A sequence of runs with PBEsol in VASP is carried out to identify the biaxial strain in its plane at which the mean nearest-neighbour distance of In6Se5S (single layer) equals 2.580 Å within 0.002 Å. The settings considered here are restricted to -2.4, -1.2, 0, +1.2 and +2.4 %.

A first calculation at 0 % gives 2.602 Å. It is known that stretching a crystal usually moves its atoms apart. With the current value too high, the calculation was therefore repeated at −2.4 %, which yielded 2.580 Å. The target is thus reached within the tolerance, and the search was completed after two runs.